**Dependence of the Sommerfeld coefficient of Ba3Nb2SnO9 (P-3m1) on biaxial strain in the (10-10) plane**

For Ba3Nb2SnO9 (P-3m1), the biaxial strain in the (10-10) plane was sought at which the Sommerfeld coefficient equals 1.268 mJ/(K²·mol of atoms) to within 0.020 mJ/(K²·mol of atoms), using w2dynamics 1.1.5 on the bands of Quantum ESPRESSO 7.5 with PBEsol+DMFT. The geometries were taken from an earlier relaxation with r2SCAN. The calculations assume a paramagnet at 600 K. Of all conceivable settings, runs are possible only at -2, -1, 0, +1 and +2 %.

The first setting tested was +1 %, giving 1.611 mJ/(K²·mol of atoms). The value exceeds the target, and with a single point the direction of change is unknown. A second calculation at +2 % gave 1.644 mJ/(K²·mol of atoms). Since the result departed further from the target, the search was continued on the other side at 0 %, where 1.566 mJ/(K²·mol of atoms) was obtained. Since the target was approached but not reached, the setting was taken further to -1 %, where 1.513 mJ/(K²·mol of atoms) was obtained. This moved towards the target without reaching it. Continuing in the same direction, -2 % gave 1.261 mJ/(K²·mol of atoms). With this result inside the tolerance, the search was concluded after five runs. Interpolation between the runs indicates that exactly 1.268 mJ/(K²·mol of atoms) would be reached at about -1.97 %.

The following table collects every run described in this section, ordered as they were made.

<table>
<tr><th>strain (%)</th><th>Sommerfeld coefficient γ (mJ/(K²·mol of atoms))</th></tr>
<tr><td>1</td><td>1.611</td></tr>
<tr><td>2</td><td>1.644</td></tr>
<tr><td>0</td><td>1.566</td></tr>
<tr><td>-1</td><td>1.513</td></tr>
<tr><td>-2</td><td>1.261</td></tr>
</table>